Finding the biaxial strain in the (0001) plane at which Cd5Te4Se (R3m) reaches a target mean nearest-neighbour distance

Calculations with PET-OMat-S in UPET 0.3.1 determine at which biaxial strain in the (0001) plane the mean nearest-neighbour distance of Cd5Te4Se (R3m) reaches 2.799 Å within 0.002 Å. The accessible settings are limited to -3.6, -2.4, -1.2 and 0 %.

A first run at 0 % gives 2.811 Å.

The result is too high. It is known that stretching a crystal usually moves its atoms apart, which points to -2.4 %. The run at -2.4 % gives 2.785 Å.

A straight line through the last two runs reaches the target at about -1.1 %. The nearest available setting, -1.2 %, gives 2.798 Å.

The target of 2.799 Å is thus met within tolerance, after three runs.